## Searching films with (11-20) faces for a target ionisation energy

This search covers 9 films with (11-20) faces. The goal is an ionisation energy of 4.280 eV within 0.090 eV, and we calculate candidates one at a time using PBE+D3 in CP2K 2026.2. Before these calculations, all structures were relaxed with PBE. Below is the band gap of each candidate, as found in earlier calculations.

```
candidate         crystal structure             film  band gap (eV)
LaLuO3(11-20)                  P3m1            5.6 Å          2.599
Na3Li3Sb2(11-20)               P3m1            5.1 Å          0.474
Al2GaSb3(11-20)                P3m1            4.4 Å          1.300
ZnAlInO4(11-20)                 R3m            8.2 Å          1.635
Ga2SbP(11-20)                  P3m1            4.1 Å          1.552
InAlSb2(11-20)                  R3m            6.8 Å          0.180
Li3P(11-20)                P6_3/mmc           10.6 Å          0.986
Ge5Sn(11-20)                   P3m1  4.2 Å, H-capped          1.652
Al2O3(11-20)                   R-3c            7.2 Å          3.137
```

To pick the next candidate, it helps that in earlier results for films with (11-20) faces, those with a larger band gap mostly had a higher ionisation energy. To start, we calculate Ga2SbP(11-20) and get 5.322 eV. The result is too high, so the next band gap should be smaller. Li3P(11-20) has 0.986 eV. It gives 4.289 eV. So this is the one, and no further candidates need checking.